The question addressed was at which biaxial strain in the (0001) plane the in-plane stress of Si9SnC2 (P3) attains −4.546 GPa, within 0.600 GPa. It was answered by PBE calculations performed with GPAW. Only the settings -2, -1, +1 and +2 % can be used for the runs.

The first run, at −1 %, gave −2.768 GPa. So far the result is too high. It is known that more stretching needs more tensile stress. Accordingly, −2 % is chosen as the next setting, and −5.716 GPa is obtained. No setting is found that meets the tolerance. The results for the neighbouring settings −2 % and −1 % enclose the target of −4.546 GPa without reaching it closely enough. The best result, −5.716 GPa, is recorded for −2 %. Linear interpolation gives about −1.6 % as the point where the target would be met.